# Crystals that contain lead: finding a crystal by its maximum zone-centre phonon frequency without LO shift

The question: which of 12 crystals that contain lead has a maximum zone-centre phonon frequency without LO shift of 449.40 cm⁻¹, within 20.00 cm⁻¹? The maximum zone-centre phonon frequency without LO shift is calculated with MACE-MPA-0 in MACE, for one candidate at a time. We start from known values. Earlier calculations give the bulk modulus listed here for each candidate.

\begin{tabular}{lrr}
\hline
candidate & structure & bulk modulus (GPa) \\
\hline
Pb5SeS4 & R-3m & 48 \\
ZnCdGePbO6 & R3 & 134 \\
Zr3Sn2Pb5O15 & R3m & 112 \\
La2SnPbO6 & R-3 & 84 \\
Ti2SnPbO6 & P4mm & 68 \\
Fe2Co4SiPb & R-3m & 173 \\
NiPbBi2O6 & R3 & 96 \\
Pb6SeS5 & C2/m & 49 \\
GeSnPb7C7 & P3m1 & 67 \\
BaAl2PbO6 & P4/mmm & 130 \\
Rb6PbO5 & I4mm & 32 \\
InAgPb2 & P-6m2 & 35 \\
\hline
\end{tabular}

We use a rule from earlier results for crystals that contain lead. A higher bulk modulus usually comes with a higher maximum zone-centre phonon frequency without LO shift. This guides the choice. First up is La2SnPbO6, with a result of 548.45 cm⁻¹. The result is above the target. We move to GeSnPb7C7, with a lower bulk modulus of 67 GPa. Its result is 449.50 cm⁻¹. That is the crystal we wanted. It took two runs.